For RbMnF3 (cubic perovskite), the volume per atom should be 15.41 Å³, within 0.02 Å³. Which biaxial strain in the (001) plane gives this? r2SCAN calculations in VASP are used to find out. The available settings are 0, +0.8, +1.6 and +2.4 %, and no others.

At +2.4 %, the first run gives 15.57 Å³. The value so far is too high. We know that stretching a crystal usually gives it more volume. So the next setting is +0.8 %. It gives 15.25 Å³. Draw a straight line through the last two results. It meets the target near +1.60 %. So the next run is at +1.6 %, which gives 15.40 Å³. The result is close enough to 15.41 Å³. The search ends after three runs.

For reference, the table below shows each run in turn.

| strain (%) | volume per atom (Å³) |
|---|---|
| 2.4 | 15.57 |
| 0.8 | 15.25 |
| 1.6 | 15.40 |